The question is which strain along [110] under uniaxial stress brings the volume per atom of Sn (diamond) to 34.99 Å³, within 0.02 Å³. Calculations with r2SCAN in VASP answer it. The set of possible settings is limited to -2.4, -1.6, -0.8 and 0 %.

Run one is at 0 %. It gives 35.42 Å³.

The value so far is too high. It is known that stretching a crystal usually gives it more volume. This points to -1.6 %. The run there gave 35.13 Å³.

A straight line through the last two results points to roughly -2.37 %. The next run uses -2.4 %, the nearest setting. It yields 35.00 Å³.

This is close enough to 34.99 Å³. The search is complete.

The runs are collected below. They are listed in the order they were carried out.

| strain (%) | volume per atom (Å³) |
|---|---|
| 0 | 35.42 |
| -1.6 | 35.13 |
| -2.4 | 35.00 |